**Determining the biaxial strain in the (0001) plane needed for a given mean nearest-neighbour distance of AlGaAsN (P3m1)**

We wish to determine the biaxial strain in the (0001) plane that brings the mean nearest-neighbour distance of AlGaAsN (P3m1) to 2.0451 Å, to within 0.0009 Å. The calculations are made in UPET with PET-MAD-S 1.6. In the present case, a calculation can be run at -3, -2, -1 and 0 % only.

We begin at 0 % and obtain 2.0570 Å. Our result is too high, and we use what is known to decide the next step. As stretching a crystal usually moves its atoms apart, the appropriate setting is -1 %. With it we obtain 2.0509 Å. A linear estimate from the last two runs places the target near -2.0 %. The closest setting we can use is -2 %, and there the result is 2.0446 Å. The result meets the target of 2.0451 Å within the tolerance, and no further runs are needed.

For reference, every run from the preceding steps is collected in the following table, in the order of execution.

| strain (%) | mean nearest-neighbour distance (Å) |
|---|---|
| 0 | 2.0570 |
| -1 | 2.0509 |
| -2 | 2.0446 |